The biaxial strain in its plane that gives VWSe4 (single layer) a chosen mean nearest-neighbour distance

At which biaxial strain in its plane does the mean nearest-neighbour distance of VWSe4 (single layer) reach 2.5508 Å? A deviation of 0.0020 Å is allowed. The runs use MACE-MPA-0 in MACE. The settings at which a calculation may be performed are restricted to 0, +1, +2 and +4 %.

The search begins at 0 %. There the value is 2.5055 Å.

So far the result was too low. It is known that stretching a crystal usually moves its atoms apart. That pointed to +1 % as the next setting. The run gave 2.5153 Å.

A linear estimate puts the target near +4.6 %. The nearest setting available is +4 %. There the result is 2.5509 Å.

This result is within the tolerance. In total the search used three runs.